# A target maximum atomic spin moment among crystals that contain niobium

Which of 11 crystals that contain niobium has a maximum atomic spin moment of 1.404 μB, within 0.100 μB? We calculated the maximum atomic spin moment one candidate at a time with PBE in SIESTA. The table below lists the density of states near the Fermi level of each candidate, as known from earlier calculations.

<table>
<tr><th>candidate</th><th>structure</th><th>DOS within 0.2 eV of the Fermi level (states/eV per atom)</th></tr>
<tr><td>ZrNb2Cr2N5</td><td>Imm2</td><td>0.411</td></tr>
<tr><td>Nb2MnFe</td><td>P4/mmm</td><td>0.775</td></tr>
<tr><td>Nb3CrN4</td><td>R-3m</td><td>0.480</td></tr>
<tr><td>TiNbAl4</td><td>F222</td><td>1.026</td></tr>
<tr><td>Nb3Ga2Fe3C2</td><td>P-4m2</td><td>0.706</td></tr>
<tr><td>SrCaNbFeO6</td><td>F-43m</td><td>0.121</td></tr>
<tr><td>NbCrN2</td><td>P4/mmm</td><td>0.491</td></tr>
<tr><td>NbFeSn2O6</td><td>P4/mmm</td><td>0.245</td></tr>
<tr><td>TiNbCN</td><td>P3m1</td><td>0.738</td></tr>
<tr><td>NbVO4</td><td>Cmmm</td><td>0.583</td></tr>
<tr><td>HfTiNbVN4</td><td>P2/m</td><td>0.470</td></tr>
</table>

For crystals that contain niobium, earlier results show a smaller maximum atomic spin moment mostly where the density of states near the Fermi level is higher, so this trend guides the search.

A first calculation for NbFeSn2O6 yields a maximum atomic spin moment of 3.553 μB.

Since the result is too high, we chose Nb3Ga2Fe3C2, whose density of states near the Fermi level is higher at 0.706 states/eV per atom, and obtained 2.330 μB.

The value is above the target, and the next candidate therefore has a higher density of states near the Fermi level. For Nb2MnFe, with 0.775 states/eV per atom, the result is 1.334 μB.

The result falls within the tolerance, so this is the crystal the search was looking for.